The task here is to find the biaxial strain in the (100) plane at which the density of ZrTiO4 (Cmmm) comes to 4.877 g/cm³, within 0.010 g/cm³. We answer it by calculation with PET-MAD-S 1.6 in UPET. Only a discrete set of settings can be examined here, namely -1.6, -0.8, 0, +0.8 and +1.6 %.

We begin at 0 % and obtain 4.838 g/cm³. The value so far is too low. Since stretching a crystal usually lowers its density, the next setting lies on the side that corrects this, and it is -1.6 %. It gives 4.961 g/cm³.

A linear estimate from the last two runs places the target near -0.51 %. We take the nearest available setting, -0.8 %, and obtain 4.899 g/cm³. Here the search finds no suitable setting. The target of 4.877 g/cm³ falls between the results for -0.8 % and 0 %, yet both miss it by more than the tolerance. The best available choice is -0.8 %, with 4.899 g/cm³. Linear interpolation between the two results suggests the target would be met at about -0.51 %.